Target: transverse speed of sound = 5.2 km/s ± 0.1 km/s. Candidates: 9 crystals of three elements. Method: r2SCAN+D3(BJ)-ATM in the unnamed code, one candidate per run. Values of volume per atom for the candidates, from earlier calculations:

```
candidate  structure  volume per atom (Å³)
ScAlO3           R3c                  9.69
Ga2SbAs         P3m1                 25.48
ScInN2          P3m1                 14.82
TiAl2Ag       P4/mmm                 15.91
AlIn2N3           Cm                 13.57
Zn2SeS         P-4m2                 20.87
Zr3TaC4        Pm-3m                 12.41
HfSi3O8         P2/m                  8.87
SnSiO4         F-43m                 22.15
```

Among crystals of three elements, a larger volume per atom has in earlier results mostly gone with a lower transverse speed of sound. The choice of candidates follows this rule.

The first candidate is Zr3TaC4, with a transverse speed of sound of 4.8 km/s. Too low. Next: ScAlO3, with a smaller volume per atom (9.69 Å³). Result: 5.2 km/s. The tolerance is met, and this crystal is the one looked for. The search took two runs.